Target: a density of 4.375 g/cm³, within 0.200 g/cm³. Candidates: 10 crystals of two elements. Method: LDA in VASP, one candidate at a time.

The mean atomic mass is already known for each candidate:

\begin{tabular}{lr}
\hline
candidate & mean atomic mass (u) \\
\hline
AlCu (P4/mmm) & 45.3 \\
Mg5Al3 (C2) & 25.3 \\
SnO2 (I4\_1/amd) & 50.2 \\
Fe4Ni (Fmmm) & 56.4 \\
SnS2 (Fd-3m) & 60.9 \\
TiN (rock salt) & 30.9 \\
CrSb2 (Pnnm) & 98.5 \\
TiSi2 (Fddd) & 34.7 \\
ZrO2 (I4\_1/amd) & 41.1 \\
W2Si3 (I4/mmm) & 90.4 \\
\hline
\end{tabular}

The search relies on a rule for crystals of two elements. From earlier results, those with a higher mean atomic mass mostly show a higher density.

1. Candidate 1 is CrSb2, with a result of 7.833 g/cm³.
2. This is too high. So a crystal with a lower mean atomic mass is next: SnS2, with 60.9 u. It gives 4.508 g/cm³.

This is the crystal the search looked for.